ReW3Se8 (P-6m2): finding the pressure that gives a chosen volume per atom

Which pressure brings the volume per atom of ReW3Se8 (P-6m2) to 18.1 Å³, within 0.1 Å³? Calculations with PBE+D3(BJ), carried out in the unnamed plane-wave code, settle this. Only the settings 0, 1.5, 3, 4.5 and 6 GPa can be computed.

A first calculation at 0 GPa gives 19.7 Å³. The value so far is too high. It is known that pressure lowers the volume per atom. The next setting is therefore 3 GPa, on the side this points to. It gives 18.7 Å³. The last two runs define a straight line. It meets the target at roughly 4.8 GPa, so the next run is at 4.5 GPa. The value is 18.4 Å³. A straight line through the last two runs reaches the target at about 6.0 GPa. The nearest available setting is 6 GPa, and it gives 18.1 Å³. With 18.1 Å³, the run at 6 GPa satisfies the target of 18.1 Å³.